I want the mean nearest-neighbour distance of MgZn2CdS4 (P3m1) to come to 2.410 Å, within 0.001 Å, and I search for the biaxial strain in the (0001) plane that achieves this with MACE-MPA-0 calculations in MACE. You can choose among -0.5, 0, +0.5 and +1 %, since these are the settings at which runs can be done.

Starting at 0 %, I obtain 2.407 Å. The value so far is too low. Since stretching a crystal usually moves its atoms apart, I know which side to search on, and I try +0.5 % next. It gives 2.410 Å. This meets the target of 2.410 Å within the tolerance, and the search stops.